Using the unnamed code with r2SCAN, we change the share of P replaced by Sb for NaMgP (P6_3mc) until its density lies within 0.060 g/cm³ of 2.928 g/cm³. Only 0, 25, 50, 75 and 100 % are available as settings for the runs.

At 50 %, the first result is 2.408 g/cm³. Since one run cannot tell which way raises the value, the next run is at 75 %, giving 2.668 g/cm³. A straight line through the last two results points to roughly 100 %. We take 100 %, the nearest setting available, and get 2.889 g/cm³. The result is close enough to 2.928 g/cm³, and the search ends here.

All runs described above appear below in the order in which they were carried out.

| share replaced (%) | density (g/cm³) |
|---|---|
| 50 | 2.408 |
| 75 | 2.668 |
| 100 | 2.889 |